The task is to find a pressure for AlB7P2N6 (Pm). At that pressure, the lattice parameter c should be 16.1967 Å, within 0.0400 Å. Calculations with PBE+D3(BJ) in CP2K 2026.2 answer this. The settings at which a calculation may be performed are restricted to 0, 0.5, 1 and 1.5 GPa.

The first result is 16.4342 Å. It comes from the run at 1 GPa. So far the result was too high. It is known that pressure usually shortens the lattice parameters. That pointed to 1.5 GPa as the next setting. The run gave 16.2023 Å. The target is met within the tolerance. That ends the search after two runs.